Problem: find the pressure at which the Grüneisen parameter of LiCoO2 (R-3m) reaches 1.312 within 0.008. The Grüneisen parameter is calculated with PBEsol in VASP. Calculations are available only at the following settings: 0, 5, 10 and 15 GPa.

A first calculation at 0 GPa returns 1.388. An extreme setting was used first and gave a value above the target. The search is thus confined to the settings on the opposite side, of which 10 GPa is taken next. It yields 1.267.

From the last two runs a linear estimate gives about 6.3 GPa, so the next run is at 5 GPa, the nearest setting to it. It returns 1.317. The result lies within the tolerance, so the search ends here.